Which strain along [111] under uniaxial stress brings the mean nearest-neighbour distance of PbSe (rock salt) to 3.0651 Å? We accept results within 0.0005 Å. Each run is done with VASP at the N12 level. The list of possible settings is fixed: -3.6, -2.4, -1.2 and 0 %. Runs at other settings are not possible.

The search begins at -3.6 %, with a result of 3.0618 Å. So far the result is too low. From physics, stretching a crystal usually moves its atoms apart. The next setting is chosen on the side this points to. -2.4 % gives 3.0648 Å. The result falls within the tolerance. The search is done, with two runs in total.